We search 12 crystals that contain aluminium for one with a minimum direct gap of 4.29 eV, give or take 0.10 eV, running vdW-DF-cx in VASP 6.6.1 for one candidate at a time. Before these calculations, another method, r2SCAN, relaxes the crystal structures. The table below gives the mean atomic mass, known in advance, for each candidate.

```
candidate          mean atomic mass (u)
AlB5N6 (P3m1)                      13.8
Sc3Al2GaN6 (Amm2)                  28.5
LaYAl2O6 (Imm2)                    37.8
CaAl2SnO6 (R32)                    30.9
Al4GaAs5 (Cm)                      55.2
ScAl3O6 (Cm)                       22.2
GaAlN2 (C2/m)                      31.2
LaYAl2O6 (R32)                     37.8
Al3Ga2Sb5 (R3m)                    82.9
InAlN2 (C2/m)                      42.5
AlPO4 (I-4)                        20.3
ScAlN2 (C2/m)                      25.0
```

Among crystals that contain aluminium, a higher mean atomic mass mostly goes with a smaller minimum direct gap, according to earlier results. The search uses this to pick candidates.

Starting candidate Al4GaAs5. Result: 1.63 eV. Since the value is too low, we try Sc3Al2GaN6, which has a lower mean atomic mass (28.5 u). Result: 1.71 eV. We need a higher value and turn to AlPO4, with a lower mean atomic mass of 20.3 u. It returns 5.90 eV. A straight line through the last two results puts the target at a mean atomic mass of about 23.5 u. Of the candidates left, ScAl3O6 comes nearest (22.2 u) and gives 4.35 eV. The result meets the target of 4.29 eV, so this crystal is the answer.